# Adjusting number of layers to reach a chosen band gap in SnSe2 (CdI2 type)

Calculations with r2SCAN in VASP were used to find the number of layers that brought the band gap of SnSe2 (CdI2 type) to 0.79 eV, within 0.01 eV. Structures used here came from an earlier relaxation with PBE+D3(BJ). We could run the calculations at 1, 2, 3 and 5 layers, and at no other settings.

First run at 1 layer: 1.04 eV. The first run had used a setting at one end of the range, and its result was too high. Only settings on one side were left, so 3 layers came next. It gave 0.93 eV.

Since the last step had not gone far enough, the next run went further, to 5 layers, and gave 0.79 eV. The result lay within the tolerance, so the search stopped there.